Calculations with GLLB-SC in GPAW 26.7.0 are used to find the pressure that brings the band gap of Ba2ZrHfO6 (P4/mmm) to 6.432 eV, within 0.004 eV. Before these calculations, the structures were relaxed with PBEsol. Calculations can be done at 0, 1.5, 3, 4.5 and 6 GPa and at no other setting.

The first run, at 0 GPa, gives 6.345 eV.

A value that is too low at the outermost setting leaves a single direction open. The search therefore continues with 1.5 GPa and obtains 6.370 eV.

Since the last step fell short, the next run goes further, to 3 GPa, and gives 6.389 eV.

The last two runs, joined by a straight line, point to about 6.4 GPa. At 6 GPa, the nearest setting available, the result is 6.434 eV.

The result lies close enough to 6.432 eV, so the search stops after four runs.